# Screening point defects in crystals that contain nitrogen for a chosen substitution energy

Which of these 9 point defects in crystals that contain nitrogen has a substitution energy of 9.80 eV? We accept anything within 0.20 eV and check candidates one by one with r2SCAN+D3(BJ)-ATM calculations in the unnamed code. Here is the change in volume per atom for each candidate, known from earlier calculations:

\begin{tabular}{lrrr}
\hline
candidate & crystal structure & defect & change in volume (\%) \\
\hline
Al3Ga5N8 & P3m1 & Si-doped, cell of 48 atoms & 0.02 \\
CdCN2 & R-3m & Ge-doped, cell of 64 atoms & 1.52 \\
GaN & wurtzite & V-doped, cell of 48 atoms & 0.35 \\
Hf4CN2 & I-4m2 & Sn-doped, cell of 35 atoms & 0.97 \\
AlN & wurtzite & Br-doped, cell of 72 atoms & 2.79 \\
Nb2CN & P-6m2 & B-doped, cell of 48 atoms & 0.48 \\
InN & wurtzite & Li-doped, cell of 36 atoms & -0.75 \\
GaInN2 & Cm & Si-doped, cell of 36 atoms & -0.49 \\
Hf4InN3 & P6\_3/mmc & O-doped, cell of 48 atoms & 0.08 \\
\hline
\end{tabular}

To choose the next candidate, we lean on earlier results for point defects in crystals that contain nitrogen, which show that those with a larger change in volume per atom mostly have a higher substitution energy.

First up is O-doped Hf4InN3, with a substitution energy of -0.55 eV.

With the value below the target, Br-doped AlN is tried next for its larger change in volume per atom of 2.79 %. The result is 9.87 eV.

So this crystal is the one we wanted, and we are done.